Finding the strain along [11-20] under uniaxial stress that gives GaIn3As3P (R3m) the wanted density

Here's the question: at which strain along [11-20] under uniaxial stress does the density of GaIn3As3P (R3m) reach 5.254 g/cm³, to within 0.007 g/cm³? We answer it with PBEsol calculations in Quantum ESPRESSO 7.5. Before guessing, remember that the setting can only be -3, -1.5, 0, +1.5 and +3 %, because those are the runs we are able to do.

Our first run is at 0 %, and it returns 5.320 g/cm³. We are too high at this point. The physics helps here: stretching a crystal usually lowers its density. So we move to +3 %, and that gives 5.256 g/cm³. That is within the tolerance, so we stop.